## Selection from crystals of three elements by elastic constant C11

Calculations with PBE in GPAW 26.7.0 were used to find, among 9 crystals of three elements, one whose elastic constant C11 is 139.71 GPa, within 4.00 GPa. One candidate was calculated at a time. The table below gives the mean nearest-neighbour distance for each candidate, as obtained in earlier calculations.

```
candidate         structure  mean nearest-neighbour distance (Å)
Al2AsP                P-4m2                                2.427
Hg4Te3Se              P-43m                                2.798
Zn2SeS                 P3m1                                2.389
Al3Sb2As               P3m1                                2.594
SrZrO3     cubic perovskite                                2.255
CdPb2Se3              P-3m1                                2.990
In2AsP                  R3m                                2.602
Ca2NF                 P-3m1                                2.460
Cs2SnCl6              Fm-3m                                2.768
```

Earlier results for crystals of three elements show that those with a larger mean nearest-neighbour distance mostly have a lower elastic constant C11, and this was used to guide the choice of candidates.

The first calculation was done for Al3Sb2As and gave an elastic constant C11 of 100.31 GPa. To bring the result up, Al2AsP was taken next, as its mean nearest-neighbour distance of 2.427 Å is smaller. It gave 140.84 GPa. This agrees with the target of 139.71 GPa within the tolerance, and the search was concluded with this crystal. In total, two runs were made.